## Search for the biaxial strain in the (100) plane that sets the mean nearest-neighbour distance of Ba2HfTiO6 (P4/mmm)

At what biaxial strain in the (100) plane does the mean nearest-neighbour distance of Ba2HfTiO6 (P4/mmm) reach 2.175 Å, within 0.001 Å? Calculations with PBEsol in VASP are used to answer this. The available settings are limited to 0, +0.5, +1 and +1.5 %.

We start at +1.5 %, which gives 2.182 Å.

So far the value is too high. The next setting, +0.5 %, is chosen on the side indicated by the fact that stretching a crystal usually moves its atoms apart, and it gives 2.175 Å.

This meets the target of 2.175 Å within the tolerance, and no further runs are needed.